The task: among 13 crystals of space group Cc, find one with a minimum direct gap of 1.96 eV, give or take 0.20 eV. Each candidate is calculated separately with mBJ, using VASP. The structures used here were relaxed beforehand with PBE.

The table below gives the mean atomic mass of each candidate, which is known beforehand.

| candidate | mean atomic mass (u) |
|---|---|
| TiSiN2O | 24 |
| ZrSiN2O | 33 |
| SiO2 | 20 |
| Si3Ge3N8 | 30 |
| SiC2N4 | 15 |
| TiWO5 | 45 |
| GaCuTeSe | 85 |
| YInTe3 | 117 |
| InSbTe3 | 124 |
| AgHgAsS3 | 80 |
| SiSnN2O | 38 |
| GeO2 | 35 |
| Na2In2GeS6 | 49 |

Earlier results for crystals of space group Cc show that those with a higher mean atomic mass mostly have a smaller minimum direct gap. We use this to guide the choice.

1. The first candidate is ZrSiN2O. Its minimum direct gap comes out as 4.15 eV.
2. Too high a result points to a higher mean atomic mass, and AgHgAsS3, at 80 u, is calculated next, yielding 1.85 eV.

The result is close enough, so the search can stop here with this crystal.